**Setting the volume per atom of Ga3In3As4P2 (C222) by adjusting the share of Ga replaced by Al**

I search for the share of Ga replaced by Al at which the volume per atom of Ga3In3As4P2 (C222) comes to 25.69 Å³, accepting a deviation of 0.02 Å³. Each run is a MACE-MPA-0 calculation in MACE. I can only carry out calculations at 0, 33.3, 66.7 and 100 % and at no other setting.

My first calculation is at 100 %, and the result is 25.31 Å³. Starting from the extreme setting gave a value that is too low, so I move inward to 66.7 %. The result is 25.44 Å³. A linear estimate from the last two runs puts the target at about 3 %. I use the nearest setting, 0 %, and obtain 25.69 Å³. The result lies within the tolerance, and I end the search.